## A wanted surface energy among films that contain manganese: search notes

Target: a surface energy of 3.574 J/m² (tolerance 0.100 J/m²) among 12 films that contain manganese. I run PET-OMat-S in UPET 0.3.1 on one candidate after another.

The mean nearest-neighbour distance of every candidate is known from earlier calculations. I list them here.

```json
[
  {"candidate": "TiVMnFe(110)", "crystal structure": "P4mm", "film": "8.1 Å", "mean nearest-neighbour distance (Å)": 2.411},
  {"candidate": "MnFe6(100)", "crystal structure": "C2/m", "film": "4.4 Å", "mean nearest-neighbour distance (Å)": 2.412},
  {"candidate": "MnCoNi2(110)", "crystal structure": "Pmmm", "film": "4.1 Å", "mean nearest-neighbour distance (Å)": 2.418},
  {"candidate": "MnGaNi2(100)", "crystal structure": "I4/mmm", "film": "3.7 Å", "mean nearest-neighbour distance (Å)": 2.438},
  {"candidate": "MnAlGe(001)", "crystal structure": "P4/nmm", "film": "11.7 Å", "mean nearest-neighbour distance (Å)": 2.582},
  {"candidate": "MnFeNi2(110)", "crystal structure": "P4mm", "film": "5.2 Å", "mean nearest-neighbour distance (Å)": 2.445},
  {"candidate": "TiVMnCo(110)", "crystal structure": "P4mm", "film": "4.1 Å", "mean nearest-neighbour distance (Å)": 2.297},
  {"candidate": "MnFe2(001)", "crystal structure": "Fmmm", "film": "11.9 Å", "mean nearest-neighbour distance (Å)": 2.433},
  {"candidate": "Mn2B(100)", "crystal structure": "I4/mcm", "film": "10.0 Å", "mean nearest-neighbour distance (Å)": 2.133},
  {"candidate": "MnTe2(001)", "crystal structure": "Fd-3m", "film": "8.2 Å", "mean nearest-neighbour distance (Å)": 2.636},
  {"candidate": "Mn2HgS3(100)", "crystal structure": "Imm2", "film": "4.1 Å", "mean nearest-neighbour distance (Å)": 2.366},
  {"candidate": "MnGa(110)", "crystal structure": "P4/mmm", "film": "7.7 Å", "mean nearest-neighbour distance (Å)": 2.621}
]
```

In earlier results for films that contain manganese, mean nearest-neighbour distances and surface energies mostly move in opposite directions, a larger mean nearest-neighbour distance with a lower surface energy. That guides which candidate I try.

Run 1 is MnGa(110), giving 1.291 J/m².

The result is too low. Next is TiVMnCo(110), with a mean nearest-neighbour distance of 2.297 Å, which is smaller. It gives 2.267 J/m².

Below target, so I go to Mn2B(100), with a smaller mean nearest-neighbour distance of 2.133 Å, and get 3.604 J/m².

This is the crystal I was looking for, and the search ends after three runs.